Screening crystals of three elements for a wanted value of minimum direct gap

Here I look among 8 crystals of three elements for one with a minimum direct gap of 2.66 eV within 0.07 eV, calculating each candidate in turn with r2SCAN+rVV10 in the unnamed plane-wave code.

Known in advance is the mean atomic mass of each candidate, as follows.

\begin{tabular}{lrr}
\hline
candidate & structure & mean atomic mass (u) \\
\hline
WSeS & P3m1 & 98.3 \\
AlGa5N6 & P3m1 & 38.3 \\
Y2Cl3F3 & P-6m2 & 42.6 \\
MgHgI4 & P-4m2 & 122.1 \\
LaNiBi & half-Heusler & 135.5 \\
MgHfN2 & I4\_1/amd & 57.7 \\
CaSnO2 & P4mm & 47.7 \\
As4Te3S3 & R3m & 77.9 \\
\hline
\end{tabular}

Earlier results for crystals of three elements show that those with a higher mean atomic mass mostly have a smaller minimum direct gap. I use this to choose the next candidate. For CaSnO2, my first candidate, I obtain 2.17 eV. The result is below the target. Next I try AlGa5N6, whose mean atomic mass is lower (38.3 u), and obtain 2.62 eV. Answer: AlGa5N6. Its value of 2.62 eV meets the target after two runs.